**Finding the share of Os replaced by Ru that gives OsSi (CsCl type) a chosen lattice parameter a**

For OsSi (CsCl type), the goal is a lattice parameter a of 2.936 Å, with a tolerance of 0.001 Å. The setting to vary is the share of Os replaced by Ru, and each run is a PBEsol calculation in VASP 6.6.1. The available runs cover 0, 25, 50, 75 and 100 % and nothing in between.

The first run, at 25 %, gives 2.932 Å. This falls short of the target, but with only one result the direction is unclear. A second run at 50 % gives 2.925 Å. The last two results, joined by a straight line, suggest about 11 %. At 0 %, the nearest setting on offer, the value is 2.938 Å. The result for 0 % and the result for 25 % lie on either side of 2.936 Å, and these two settings are neighbours, so nothing in between is available. Neither value is within the tolerance. The closest is 2.938 Å, obtained with 0 %, and a straight line between the two results reaches the target at about 8 %.